Which biaxial strain in the (001) plane gives ScGaP2O8 (P-4) the required in-plane stress

The task is to find the biaxial strain in the (001) plane at which the in-plane stress of ScGaP2O8 (P-4) reaches -0.25 GPa, within 0.05 GPa. PET-OMAD-S calculations in UPET 0.3.1 provide the answer. The setup permits calculations at -2, -1, +1 and +2 % and at no other settings.

A first calculation at +2 % returns 0.45 GPa. The current result is too high, and more stretching needs more tensile stress. The search therefore tries +1 % next and obtains 0.21 GPa. The linear estimate from the last two runs puts the target near -0.9 %. We run the closest setting, -1 %, and get -0.23 GPa. That meets the target of -0.25 GPa within the tolerance, and the search stops.